# A search among crystals that contain chlorine for a chosen effective electron mass

Using PBEsol in GPAW 26.7.0, I calculated the effective electron mass for one candidate at a time, to find which of 12 crystals that contain chlorine reaches 0.36 mₑ within 0.03 mₑ. As a starting point, here are the band gaps of the candidates from earlier calculations.

```json
[
  {"candidate": "Ba4Cl5F3 (Pm)", "band gap (eV)": 5.1},
  {"candidate": "Na2InH4ClO4 (P4/nmm)", "band gap (eV)": 3.4},
  {"candidate": "CuCl (wurtzite)", "band gap (eV)": 0.6},
  {"candidate": "LuYCl5F (I4mm)", "band gap (eV)": 3.8},
  {"candidate": "CsGeI2Cl (Pmm2)", "band gap (eV)": 0.7},
  {"candidate": "CsRbPbCl6 (F-43m)", "band gap (eV)": 1.3},
  {"candidate": "Cs2GeSnCl6 (Pm)", "band gap (eV)": 3.3},
  {"candidate": "Cs2Au2I5Cl (I4mm)", "band gap (eV)": 0.4},
  {"candidate": "CaSnPbCl6 (P312)", "band gap (eV)": 2.8},
  {"candidate": "Cs2LiInCl6 (R-3m)", "band gap (eV)": 3.4},
  {"candidate": "NaAgCl2 (P3m1)", "band gap (eV)": 1.8},
  {"candidate": "Cs2SrSnCl6 (P4/mmm)", "band gap (eV)": 1.4}
]
```

Earlier results for crystals that contain chlorine show that those with a larger band gap mostly have a larger effective electron mass. I used this to guide the choice of candidates.

1. The first candidate was Cs2SrSnCl6, for which the effective electron mass came out as 0.26 mₑ.
2. As the value was too low, I moved to NaAgCl2, whose band gap of 1.8 eV is larger. It gave 0.37 mₑ.

That result identifies the crystal I was looking for, and no further candidates were examined.